# The product of resistivity and mean free path of AlRh (CsCl type) as we varied the pressure

The question was at which pressure the product of resistivity and mean free path of AlRh (CsCl type) would reach 17.379 ×10⁻¹⁶ Ω m², within 0.007 ×10⁻¹⁶ Ω m², and we answered it with r2SCAN calculations in the unnamed code. Only the settings 0, 1.5, 3, 4.5 and 6 GPa are admissible for the calculations.

Our first try was at 0 GPa, which came out at 17.417 ×10⁻¹⁶ Ω m².
That first run, at the outermost setting, gave a value that was too high. Nothing lay past it, so we went the other way to 1.5 GPa, and the result was 17.378 ×10⁻¹⁶ Ω m².
That fell inside the tolerance, and we were done after two runs.